## Search over the pressure for a target volume per atom of Ca2N (R-3m)

I wanted to know at which pressure the volume per atom of Ca2N (R-3m) would come to 22.19 Å³, within 0.20 Å³. This was worked out with PET-OMAD-S calculations in UPET. Calculations could be done only for the settings 0, 1.5, 3 and 4.5 GPa, and no values between or beyond these were available.

The first setting tried was 0 GPa, and the result was 24.79 Å³.

At this point the value was too high. From physics, pressure lowers the volume per atom. Following this, 3 GPa was run next and gave 21.69 Å³.

The target lay between the results at 0 GPa and 3 GPa, so the next run was at 1.5 GPa, between the two. It gave 22.27 Å³.

This result was close enough to the target of 22.19 Å³, and the search was stopped after three runs.

Interpolating between the runs, exactly 22.19 Å³ would have been reached at about 1.71 GPa.